## Screening crystals of space group R3 for a wanted band gap

We are looking for a crystal among 9 crystals of space group R3 with a band gap of 1.26 eV, give or take 0.09 eV. Each candidate is calculated in turn with WC in FLEUR MaX-R8.1. Before these calculations, all structures were relaxed with PBEsol. Here are the candidates with their known mean atomic mass:

<table>
<tr><th>candidate</th><th>mean atomic mass (u)</th></tr>
<tr><td>Sc2AlInO6</td><td>32.8</td></tr>
<tr><td>SrCa2Ga3Ge3H3</td><td>49.8</td></tr>
<tr><td>HfZnGeSnO6</td><td>53.1</td></tr>
<tr><td>ScAlO3</td><td>24.0</td></tr>
<tr><td>MgHfZnSnO6</td><td>48.3</td></tr>
<tr><td>LaScIn2O6</td><td>51.0</td></tr>
<tr><td>ZnCdSn2O6</td><td>51.1</td></tr>
<tr><td>NaLiNb2O6</td><td>31.2</td></tr>
<tr><td>ScIn3O6</td><td>48.5</td></tr>
</table>

The choice is guided by a trend seen in earlier results for crystals of space group R3: the ones with a higher mean atomic mass mostly have a smaller band gap.

1. The first candidate is NaLiNb2O6, and its band gap comes out as 3.14 eV.
2. The result is above the target, so we move to a higher mean atomic mass and try MgHfZnSnO6, at 48.3 u. It gives 3.09 eV.
3. That is too high, so we pick a crystal with a higher mean atomic mass next: ZnCdSn2O6, whose mean atomic mass is 51.1 u. It gives 1.20 eV.

So this crystal matches within the tolerance, and the search stops here.